# Target formation energy among crystals that contain nitrogen

Candidates are taken from 12 crystals that contain nitrogen and calculated one by one with the unnamed code at the LDA level, until one has a formation energy within 0.0700 eV/atom of -0.4263 eV/atom. For each candidate, the volume per atom from earlier calculations is listed below.

| candidate | structure | volume per atom (Å³) |
|---|---|---|
| Sc6C5N | C2/m | 11.9 |
| TaN | P-62m | 11.0 |
| B2AsN | P-6m2 | 12.8 |
| Al2B4PN5 | P3m1 | 8.2 |
| ZrTiN2 | P4/mmm | 10.5 |
| MgSnN2 | R3m | 13.7 |
| TiSi5N8 | I-4 | 9.9 |
| NbWCN | Fdd2 | 10.3 |
| SiGe3N4O2 | P1 | 13.0 |
| B2PN | P-6m2 | 11.8 |
| InBN2 | P-3m1 | 12.2 |
| TaWCN | Pmn2_1 | 10.3 |

Trend used for selection, valid for crystals that contain nitrogen: a larger volume per atom usually goes with a higher formation energy, according to earlier results.

First calculated: TaWCN, with a formation energy of -0.8281 eV/atom. The result falls short of the target. The next choice, TaN, has a larger volume per atom of 11.0 Å³ and gives -1.5443 eV/atom. For TaN, the deviation from the target increased despite the trend in volume per atom. The rule of thumb does not hold in every case. Since the value is below the target, SiGe3N4O2 is chosen for its larger volume per atom (13.0 Å³). Result: -1.0963 eV/atom. This is too low, so a crystal with a larger volume per atom is next: MgSnN2, with 13.7 Å³. It gives -0.4732 eV/atom. The crystal sought has been found, after four runs.